A screen of crystals that contain barium for a chosen maximum zone-centre phonon frequency without LO shift

This search asks which of 13 crystals that contain barium reaches a maximum zone-centre phonon frequency without LO shift of 897 cm⁻¹, within 8 cm⁻¹. The maximum zone-centre phonon frequency without LO shift is computed for a single candidate at each step, with SevenNet-l3i5+D3(BJ) in SevenNet 0.13.0.

For each candidate, the volume per atom is known from earlier calculations and appears below.

```
candidate,volume per atom (Å³)
BaZrSn2O7 (Imma),13.684
BaZrPb2O7 (Imma),14.786
BaTi2SnO6 (Imm2),13.009
Ba2TaGaO6 (Fm-3m),13.304
Ba2SrTi3O9 (Pmm2),12.713
Ba2TaAlO6 (P4/mmm),13.039
BaSrSO (R3m),23.891
BaGe2SnO7 (Imma),11.937
BaZrSi2O7 (Imma),10.771
Ba3HfTi2O9 (Amm2),13.749
BaNaHfNbO6 (F-43m),13.706
Ba2ZrSnO6 (P4/mmm),14.786
BaZrGe2O7 (Imma),11.975
```

In earlier results for crystals that contain barium, volume per atom and maximum zone-centre phonon frequency without LO shift mostly move in opposite directions: a larger volume per atom tends to mean a lower maximum zone-centre phonon frequency without LO shift. For BaZrGe2O7, the first candidate, we obtain 791 cm⁻¹. That is too low, so the next candidate should have a smaller volume per atom: BaZrSi2O7, with 10.771 Å³. It gives 913 cm⁻¹. The last two results, joined by a straight line, call for a volume per atom of about 10.929 Å³. We take BaGe2SnO7, the nearest remaining match at 11.937 Å³, and get 892 cm⁻¹. With this result within the tolerance, we have found our crystal after three runs in total.